Which of 12 crystals that contain gallium has a mean nearest-neighbour distance of 2.55 Å, within 0.03 Å? The mean nearest-neighbour distance is calculated with PBE in VASP, one candidate at a time.

Each candidate's mean atomic mass is already available, as the table shows.

```
candidate           mean atomic mass (u)
Zn2Ga2Au (Ccc2)                     93.4
Ta2Ga3Ag3 (P-4m2)                  111.8
Al3GaAs2P2 (Pm)                     45.3
NbGaCd2O6 (P4/mmm)                  48.3
Ga6Sb3As2P (P3m1)                   80.4
GaIn10Sn (C2)                      111.4
GaInSb2 (R-3m)                     107.0
AlGa4P5 (R3m)                       46.1
Al2Ga2InP5 (Imm2)                   46.3
AlGaSbP (P3m1)                      62.4
Ga5P4N (R3m)                        48.7
GaInAsN (Pmm2)                      68.4
```

Among crystals that contain gallium, a higher mean atomic mass mostly goes with a larger mean nearest-neighbour distance, according to earlier results. We use this to choose the next candidate.

The search starts with Zn2Ga2Au, which gives 2.65 Å. The result is above the target. We therefore turn to a crystal with a lower mean atomic mass, namely Ga6Sb3As2P (80.4 u), and obtain 2.53 Å. The search is therefore complete after two runs, and this crystal is the answer.